Here the aim is to adjust the biaxial strain in the (001) plane until the strain normal to the plane of MgZn3O4 (Pmm2) comes within 0.200 % of -2.579 %. Each run is a calculation with SCAN in VASP. It should be kept in mind that runs are possible at -1.5, -0.75, +0.75 and +1.5 % and at no other settings.

A first calculation is made at -0.75 %. The result is 1.150 %.
The current value is too high. From physics we expect the following: a crystal that is stretched in a plane usually gets thinner across it. Following this, we continue with +0.75 % and obtain -1.237 %.
If we draw a straight line through the last two runs, it meets the target at roughly +1.59 %. We therefore take the nearest available setting, +1.5 %, and obtain -2.498 %.
The value agrees with the target of -2.579 % within the tolerance, which concludes the search after three runs.